Here we have 10 crystals of two elements, and we want the one whose density is 10.5 g/cm³, give or take 0.3 g/cm³. The density of each candidate gets calculated with PBE in VASP, one after the other.

What we have to start with is the mean atomic mass of each one:

```
candidate     structure  mean atomic mass (u)
Mn2Zn      antifluorite                 58.42
Mg4S              Pm-3m                 25.86
GaSb        zinc blende                 95.74
GaB2               Immm                 30.45
NaIr          CsCl type                107.61
Ga2S       antifluorite                 57.17
RbAg3        Cu3Au type                102.27
Li2Ru             Pn-3m                 38.32
CuOs2          fluorite                148.00
Ti4Se             Pm-3m                 54.09
```

Earlier results for crystals of two elements show that those with a higher mean atomic mass mostly have a higher density, so we use that to choose. First up is Li2Ru, at 2.4 g/cm³. The result lies below the target. The next candidate therefore has a higher mean atomic mass, namely NaIr at 107.61 u, and gives 10.6 g/cm³. This is the crystal that meets 10.5 g/cm³, and we stop.